## The defect formation energy of nitrogen interstitials and the search for a target value

This section describes a search among 8 nitrogen interstitials for a defect formation energy of 3.82 eV, allowing 0.20 eV. Candidates are calculated one at a time with PBE in VASP. The following table gives the maximum shift of a host atom for each candidate. All values come from earlier calculations.

<table>
<tr><th>candidate</th><th>crystal structure</th><th>defect</th><th>max. shift of a host atom (Å)</th></tr>
<tr><td>Ta2Si</td><td>I4/mcm</td><td>N interstitial, cell of 25 atoms</td><td>0.084</td></tr>
<tr><td>Sc3InN4</td><td>I4/mmm</td><td>N interstitial, cell of 33 atoms</td><td>0.602</td></tr>
<tr><td>RhIrO4</td><td>Cmmm</td><td>N interstitial, cell of 25 atoms</td><td>1.214</td></tr>
<tr><td>MnB2</td><td>P6/mmm</td><td>N interstitial, cell of 25 atoms</td><td>0.391</td></tr>
<tr><td>W2MoSi4Ge2</td><td>Cm</td><td>N interstitial, cell of 28 atoms</td><td>0.191</td></tr>
<tr><td>Al2Rh</td><td>P4/mmm</td><td>N interstitial, cell of 25 atoms</td><td>0.245</td></tr>
<tr><td>Sc5InN6</td><td>C2/m</td><td>N interstitial, cell of 25 atoms</td><td>0.368</td></tr>
<tr><td>Ti5SiN8</td><td>I-4</td><td>N interstitial, cell of 29 atoms</td><td>0.827</td></tr>
</table>

Earlier results for nitrogen interstitials show that those with a larger maximum shift of a host atom mostly have a higher defect formation energy. We use this to guide the choice among the candidates.

The search opens with the N interstitial in Al2Rh, which gives -0.94 eV. Since the value is too low, we choose the N interstitial in RhIrO4, which has a larger maximum shift of a host atom of 1.214 Å. The calculation yields 3.76 eV. After two runs, the N interstitial in RhIrO4 gives 3.76 eV, close enough to 3.82 eV to end the search.